The task is to find, among 11 crystals that contain hafnium, one whose effective electron mass is 0.274 mₑ, within 0.020 mₑ. I calculate candidates one by one with rev-vdW-DF2 in CP2K 2026.2. Before these calculations, r2SCAN serves to relax the crystal structures. From earlier calculations, the candidates have the following values of band gap.

```
candidate	structure	band gap (eV)
HfGeTe4	Cmc2_1	0.417
Ba2ZrHfS6	P2_1/c	1.106
HfSi3O8	P2/m	1.804
Sr3Zr2HfO9	P4/mmm	3.373
HfZnAl2N4	Pm	2.502
BaHfS3	Pnma	1.249
Hf3Si3N8	R3	2.790
Hf2GeSnO8	Cmmm	1.948
CaHfO3	cubic perovskite	3.740
Zr2HfTiO8	C222	2.910
Zr2HfTiO8	I-42m	3.419
```

Earlier results for crystals that contain hafnium show that those with a larger band gap mostly have a larger effective electron mass, and I use that to guide the choice.

I start with HfZnAl2N4, which gives 0.331 mₑ.

That is too high, so I take a crystal with a smaller band gap next: Hf2GeSnO8, whose band gap is 1.948 eV. It gives 0.342 mₑ.

The value for Hf2GeSnO8 moves away from the target, which shows that the band gap is not the whole story. Since the result lies above the target, I pick HfSi3O8, whose band gap is smaller at 1.804 eV. It gives 0.791 mₑ.

Against the rule of thumb, HfSi3O8 takes me further from the target. Clearly more than the band gap matters. Since the result lies above the target, I pick Ba2ZrHfS6, whose band gap is smaller at 1.106 eV. It gives 0.283 mₑ.

It falls within the tolerance, so this crystal is the one, found after four runs.